A density of 5.187 g/cm³, within 0.005 g/cm³, is targeted for Ga3SbAs2 (Cm) by varying the strain along [001] under uniaxial stress. All runs were made in UPET with PET-OMat-S. Apart from -1.6, -0.8, 0, +0.8 and +1.6 %, no settings are accessible to the runs.

The initial run was done at +0.8 % and yields 5.122 g/cm³. The value so far is too low. Since stretching a crystal usually lowers its density, the next run uses -0.8 %, which gives 5.167 g/cm³. The linear estimate based on the last two points is about -1.51 %. Since -1.6 % is the nearest setting that can be used, it was run next and yields 5.190 g/cm³. The result is close enough to the target of 5.187 g/cm³, and three runs were needed in total.